## The thickness of a film with (0001) faces required for a target minimum direct gap in SiO2 (P3_121)

A series of PBEsol calculations with VASP was used to identify the thickness of a film with (0001) faces at which the minimum direct gap of SiO2 (P3_121) comes to 3.614 eV, within 0.009 eV. Calculations are available only at the following settings: 7.3, 9.1, 10.9 and 12.7 Å.

The first setting, 12.7 Å, gives a value of 3.791 eV. Since the initial calculation was performed at the extreme setting and already exceeded the target, the search could continue in one direction only. The setting 9.1 Å was examined next and yielded 3.725 eV. The direction was correct but the step too small, and a further run at 7.3 Å yields 3.609 eV. This lies within the tolerance of the target value, and the search therefore stops here.

The calculations described above are listed in the following table in the order in which they were performed.

```
thickness (Å)  minimum direct gap (eV)
12.7                             3.791
9.1                              3.725
7.3                              3.609
```